Problem: find the biaxial strain in the (001) plane for which the volume per atom of ZnGa2Se4 (I-4) equals 23.0 Å³ within a tolerance of 0.1 Å³. Calculations use PBEsol in VASP. Consider only -2, -1, 0, +1 and +2 %, since runs at any other setting are not possible here.

Start with +2 %. The result is 24.0 Å³. The value so far is too high. Since stretching a crystal usually gives it more volume, the next setting is 0 %. It gives 23.5 Å³.

The line through the two most recent results meets the target at roughly -2.0 %. Rounded to an available setting, this is -2 %, giving 23.0 Å³. Since this agrees with the target 23.0 Å³ within the tolerance, the search stops here.